## Screening of cadmium-doped crystals for a specified maximum gap near the Fermi level

Among 12 cadmium-doped crystals, the crystal with a maximum gap near the Fermi level of 1.01 eV, within 0.10 eV, was searched for by calculating candidates individually with PBEsol in VASP.

For reference, the previously calculated distance to the site's neighbours of each candidate is given in the table.

| candidate | crystal structure | defect | mean distance to neighbours (Å) |
|---|---|---|---|
| Li2Ta2PbO7 | I4/mmm | Cd-doped, cell of 24 atoms | 2.20 |
| In2O3 | Ia-3 | Cd-doped, cell of 40 atoms | 2.26 |
| Lu2MgS4 | spinel | Cd-doped, cell of 28 atoms | 2.52 |
| AlSb | zinc blende | Cd-doped, cell of 54 atoms | 2.75 |
| ScAlN2 | Cm | Cd-doped, +1.5% biaxial strain in the (10-10) plane, cell of 36 atoms | 2.26 |
| AlN | wurtzite | Cd-doped, cell of 36 atoms | 2.16 |
| MgZnSiO4 | I2_12_12_1 | Cd-doped, cell of 28 atoms | 2.17 |
| Al2In3As4P | R3m | Cd-doped, cell of 30 atoms | 2.62 |
| NaLiTaNbO6 | R3 | Cd-doped, cell of 40 atoms | 2.32 |
| TaCu3S4 | P-43m | Cd-doped, cell of 32 atoms | 2.58 |
| LiAg2Br3 | Cmmm | Cd-doped, cell of 24 atoms | 2.89 |
| Ba2CuClO2 | R-3m | Cd-doped, cell of 24 atoms | 2.12 |

For cadmium-doped crystals, previous calculations indicate that those with a larger distance to the site's neighbours mostly have a smaller maximum gap near the Fermi level, and the next candidate was chosen on this basis.

For the first candidate, Cd-doped NaLiTaNbO6, the calculation gave 3.87 eV. The result lies above the target. The next candidate, Cd-doped AlSb, has a larger distance to the site's neighbours (2.75 Å) and gave 1.06 eV. The calculation for Cd-doped AlSb gave 1.06 eV, which satisfies the target of 1.01 eV. In total, two runs were required.